This search looked for the biaxial strain in the (001) plane that brought the density of InP (zinc blende) to 4.644 g/cm³, with a tolerance of 0.010 g/cm³, using PBE+D3(BJ) in CP2K. The set of settings at which runs could be made was restricted to -3, -1.5, 0, +1.5 and +3 %.

Starting at 0 %, the calculated value was 4.702 g/cm³.

The run left the value too high. As stretching a crystal usually lowers its density, the setting was moved to +1.5 %, and the result was 4.644 g/cm³.

With the result within the tolerance around the target of 4.644 g/cm³, the search was complete after two runs.